# Minimum direct gap of WMo3S8 (P-6m2) as a function of strain along [11-20] under uniaxial stress

Using GFN1-xTB in tblite, runs at several settings of the strain along [11-20] under uniaxial stress are made until the minimum direct gap of WMo3S8 (P-6m2) lies within 0.008 eV of 1.063 eV. The geometries were taken from an earlier relaxation with PBE+D3(BJ). Calculations are available only at -1.5, -0.75, 0, +0.75 and +1.5 %.

At -1.5 %, the first run yields 1.109 eV. With the extreme setting already giving too high a value, only settings in one direction are left to test. Next is 0 %, with a result of 1.022 eV.

A straight line through the two latest runs meets the target at roughly -0.71 %. The next run is therefore at -0.75 %, the nearest available setting, giving 1.065 eV. This run is within the tolerance, and the search concludes after three runs.